The goal is a density of 6.35 g/cm³ for BiSb3Te5S (Cm), within 0.01 g/cm³. We look for the share of Te replaced by Se that gives it. The runs use PBE+D3(BJ) in the unnamed code. The catch is that runs exist for 0, 40, 60, 80 and 100 % and for nothing in between.

First try: 100 %. That gives 6.32 g/cm³.

At the extreme setting used first, the computed value is too low. The remaining settings lie on a single side, and 60 % is taken next. It gives 6.41 g/cm³.

From a straight line through the last two runs, the target sits at roughly 87 %. Running at 80 %, the closest option, gives 6.35 g/cm³.

That result falls inside the tolerance. The search ends here, with three runs in total.